The biaxial strain in the (0001) plane is varied until the c-axis lattice thermal conductivity at 300 K of MgZnSe2 (P3m1) equals 9.2 W/(m K) to within 0.1 W/(m K). Each run is a calculation with PBEsol in VASP. Calculations are available only at the following settings: -1, 0, +1 and +2 %.

A first calculation is carried out at 0 %. It gives 9.8 W/(m K).

The target has been exceeded. A second point is needed to determine the direction, so a run at -1 % follows, giving 10.1 W/(m K).

From the last two points, a linear estimate puts the target at roughly +2.0 %. Using +2 %, the nearest available setting, the calculation gives 8.3 W/(m K).

With the target bracketed by 0 % and +2 %, the setting +1 % between them is chosen next. The result is 9.2 W/(m K).

As this lies within the tolerance, the search terminates here.